### Matching a wanted density for Mg3Zn2O5 (R-3m) by adjusting the strain along [0001] under uniaxial stress

Target: a density of 4.94 g/cm³ for Mg3Zn2O5 (R-3m), give or take 0.01 g/cm³. The setting to find is the strain along [0001] under uniaxial stress. Calculations are done with MACE-MPA-0+D3(BJ) in MACE. The available settings are -1.5, 0, +1.5 and +3 %. There are no runs at any other setting.

Starting point: 0 %, which gives 4.91 g/cm³. We know that stretching a crystal usually lowers its density. With the current value too low, that points to -1.5 %, and the run there gives 4.95 g/cm³. That is within the tolerance, so the search stops here.